Our goal here: a density of 8.66 g/cm³ for LuNbO4 (P-4m2), within 0.04 g/cm³, by choosing the right pressure. All runs are done with PET-MAD-S 1.6 in UPET. Runs can only be done at the following settings: 0, 5, 10 and 20 GPa.

The first setting is 0 GPa, which gives 8.32 g/cm³.

The result so far is too low. Since pressure raises the density, the next run uses 5 GPa, which gives 8.54 g/cm³.

From the last two runs, a linear estimate puts the target at roughly 7.7 GPa. We run at 10 GPa, as close as we can get, and obtain 8.74 g/cm³.

Between 5 GPa and 10 GPa there is no further setting to try, and neither of them lands within the tolerance of the target. Of the two, 10 GPa comes closest with 8.74 g/cm³. If we draw a straight line between the results, 8.66 g/cm³ is reached at about 8.0 GPa.